We looked for a crystal with a c-axis phonon-limited resistivity at 300 K of 39.16 μΩ cm, within 1.00 μΩ cm, among 14 crystals of two elements. Each candidate was calculated in turn with PBEsol in the unnamed plane-wave code.

Values of the Drude plasma energy, known for each candidate from earlier work, are given in the table below.

| candidate | structure | Drude plasma energy (eV) |
|---|---|---|
| Pt3Mo | I4/mmm | 5.30 |
| CuRh | P-3m1 | 6.19 |
| IrRu2 | CdI2 type | 9.30 |
| TaMo5 | P4/mmm | 7.49 |
| AgPt2 | I4/mmm | 6.02 |
| MoSi2 | I4/mmm | 2.43 |
| WMo | P4/nmm | 7.62 |
| CoTe | NiAs type | 4.87 |
| ScAg2 | I4/mmm | 4.39 |
| RhRu5 | P-6m2 | 7.92 |
| InAg3 | P-3m1 | 8.18 |
| Zr3C2 | P-3m1 | 3.37 |
| Al5Mo | R32 | 4.08 |
| Ti2C | CdI2 type | 3.37 |

Previous results had indicated that, among crystals of two elements, a higher Drude plasma energy usually meant a lower c-axis phonon-limited resistivity at 300 K, and candidates were chosen with this in view.

A first calculation, for WMo, gave a c-axis phonon-limited resistivity at 300 K of 6.46 μΩ cm. As the value was below the target, Ti2C was calculated next, having a lower Drude plasma energy, 3.37 eV. It gave 38.55 μΩ cm. The crystal examined last was accordingly the one being looked for.